This search looks for the number of layers that brings the band gap of MoSeS (P-3m1) to 0.75 eV within 0.02 eV, using PySCF with revPBE. The geometries going into these calculations come from a prior relaxation with PBE+D3(BJ). The settings available for a run are 1, 2, 3 and 4 layers, and nothing in between.

The first run, at 1 layer, gives 1.70 eV. With the first run at the end of the range already too high, every remaining candidate lies on one side. The workflow picks 3 layers and obtains 0.75 eV. This meets the target within the tolerance. The search took two runs in total.